Our target is a minimum direct gap of 1.50 eV, within 0.06 eV, among 10 crystals of space group Cmc2_1. Candidates are calculated one at a time with vdW-DF-cx in SIESTA.

We start from the mean nearest-neighbour distance values of the candidates, which earlier calculations have already provided.

```
candidate  mean nearest-neighbour distance (Å)
GeSnS2                                   2.530
MgGeO2                                   1.979
GeSnSe2                                  2.736
Rb2PbO3                                  2.364
Na2NiO2                                  2.068
ZnGeO2                                   1.946
K2PbO3                                   2.316
ScHO2                                    1.555
Cs2PbO3                                  2.411
Ga3P2N                                   2.121
```

Earlier results for crystals of space group Cmc2_1 show that those with a larger mean nearest-neighbour distance mostly have a smaller minimum direct gap, and we use this to guide the choice among them.

The first candidate is GeSnSe2, with a minimum direct gap of 0.28 eV.

This is too low, so we turn to a crystal with a smaller mean nearest-neighbour distance: Rb2PbO3, whose mean nearest-neighbour distance is 2.364 Å. It gives 1.24 eV.

A linear estimate from the two latest results points to a mean nearest-neighbour distance around 2.263 Å, and K2PbO3 (2.316 Å) is the nearest candidate still left. It gives 1.19 eV.

The result for K2PbO3 moved away from the target, against the rule of thumb, so the mean nearest-neighbour distance is not all that matters here. We continue the search. To bring the result up, we pick a crystal with a smaller mean nearest-neighbour distance, namely Ga3P2N (2.121 Å), and obtain 1.47 eV.

The result falls within the tolerance, so this is the crystal the search was after.